Goal: find the biaxial strain in the (001) plane at which Sr2TiNbO6 (P4/mmm) has a density of 5.42 g/cm³, within 0.01 g/cm³. We use PBEsol calculations in VASP. The data set covers 0, +0.5, +1 and +1.5 % and no other settings.

At 0 %, the first run gives 5.50 g/cm³. The last value was too high. It is known that stretching a crystal usually lowers its density. The next run therefore uses +1 %, and the result is 5.42 g/cm³. This is close enough to 5.42 g/cm³. The search is complete.